## Matching a target density of states at the Fermi level within crystals that contain nitrogen

Which of 12 crystals that contain nitrogen has a density of states at the Fermi level of 0.52 states/eV per atom, within 0.02 states/eV per atom? I calculate the density of states at the Fermi level with r2SCAN in VASP 6.6.1, one candidate at a time. The geometries come from a prior relaxation carried out with PBEsol.

The table below lists the mean atomic mass of each candidate, which is already known.

<table>
<tr><th>candidate</th><th>structure</th><th>mean atomic mass (u)</th></tr>
<tr><td>TiMo3N4</td><td>P-6m2</td><td>49</td></tr>
<tr><td>TaWCN</td><td>Cm</td><td>98</td></tr>
<tr><td>TiWCN</td><td>P-3m1</td><td>64</td></tr>
<tr><td>NiSiN2</td><td>P3m1</td><td>29</td></tr>
<tr><td>TaNbCN</td><td>Cm</td><td>75</td></tr>
<tr><td>TaNbN2</td><td>P3m1</td><td>75</td></tr>
<tr><td>HfTiN</td><td>Pmn2_1</td><td>80</td></tr>
<tr><td>TiN</td><td>P6_3/mmc</td><td>31</td></tr>
<tr><td>AlW2N</td><td>P6_3/mmc</td><td>102</td></tr>
<tr><td>Ti2AlN</td><td>P6_3/mmc</td><td>34</td></tr>
<tr><td>AlGa3P2N2</td><td>P3m1</td><td>41</td></tr>
<tr><td>Au2HgN</td><td>P4/mmm</td><td>152</td></tr>
</table>

The choice follows what earlier results show for crystals that contain nitrogen, namely that the density of states at the Fermi level tends to fall as the mean atomic mass rises.

First I calculate TaWCN and get 0.08 states/eV per atom. Since this falls short, the next candidate should have a lower mean atomic mass. I choose NiSiN2, at 29 u, and get 0.55 states/eV per atom. Drawing a straight line through the last two points, I expect the target near a mean atomic mass of 33 u. I take Ti2AlN, at 34 u the nearest one left, and get 0.46 states/eV per atom. Below the target. A crystal with a lower mean atomic mass comes next, TiN with 31 u, giving 0.51 states/eV per atom. This crystal meets the target, and I end the search.